Here the search is over 13 point defects in crystals that contain gallium for a maximum gap near the Fermi level of 1.6 eV, allowing 0.1 eV. The calculations are done one at a time with PBEsol in Quantum ESPRESSO. The distance to the site's neighbours values below come from earlier calculations, one for each candidate.

| candidate | crystal structure | defect | mean distance to neighbours (Å) |
|---|---|---|---|
| AlGaCu2O4 | P-3m1 | Cd-doped, cell of 32 atoms | 2.1606 |
| GaAlP2 | R3m | As-doped, +4.5% biaxial strain in the (0001) plane, cell of 28 atoms | 2.4876 |
| GaInO3 | R32 | F-doped, cell of 40 atoms | 2.1362 |
| GaP | wurtzite | 25% Cd | 2.5149 |
| AlGa3P4 | P-42m | 16.7% Si, +2.4% biaxial strain in the (001) plane | 2.3241 |
| Al2GaN3 | P3m1 | Hg-doped, cell of 24 atoms | 2.1858 |
| ScAlGa2O6 | R3 | 16.7% N | 2.0378 |
| GaBAsP | R3m | Zn-doped, −1.2% biaxial strain in the (0001) plane, cell of 28 atoms | 2.2870 |
| ScGa2InO6 | P-3m1 | Cd-doped, cell of 30 atoms | 2.1273 |
| Ga3AlN4 | P-43m | Mg-doped, cell of 32 atoms | 2.0397 |
| Sc2GaN3 | P-3m1 | Si-doped, cell of 24 atoms | 2.0160 |
| Al2GaInN4 | Pm | 12.5% Ge | 1.9120 |
| GaIn2P3 | P3m1 | Mg-doped, cell of 24 atoms | 2.4885 |

For point defects in crystals that contain gallium, earlier results show that those with a larger distance to the site's neighbours mostly have a smaller maximum gap near the Fermi level. That helps decide which candidate to try next.

For the first calculation I took Zn-doped GaBAsP. The result is 0.3 eV. The value is below the target. A crystal with a smaller distance to the site's neighbours is needed, so I took Al2GaInN4 with 12.5% Ge (distance to the site's neighbours of 1.9120 Å), and it gives 1.6 eV. So this is the one, and the search ends after two runs.